Determination of the biaxial strain in the (0001) plane at which Al2SbP (R3m) attains a specified maximum zone-centre phonon frequency without LO shift

The maximum zone-centre phonon frequency without LO shift of Al2SbP (R3m) is to be brought to 404.46 cm⁻¹, within 0.40 cm⁻¹, by adjusting the biaxial strain in the (0001) plane. Each run is a PBE calculation in SIESTA. The available runs are limited to the settings -2, -1, 0, +1 and +2 %.

At 0 %, the starting point, the result is 409.18 cm⁻¹. This is too high, and a single run cannot show which way to move, so a second run is made at +1 %. It gives 405.72 cm⁻¹. The previous step moved towards the target without reaching it. Continuing to +2 % yields 403.57 cm⁻¹. The target of 404.46 cm⁻¹ lies between the results for +1 % and +2 %, which are neighbouring settings, but neither falls within the tolerance. The closer of the two is +2 %, at 403.57 cm⁻¹. A linear interpolation between them reaches the target at about +1.6 %.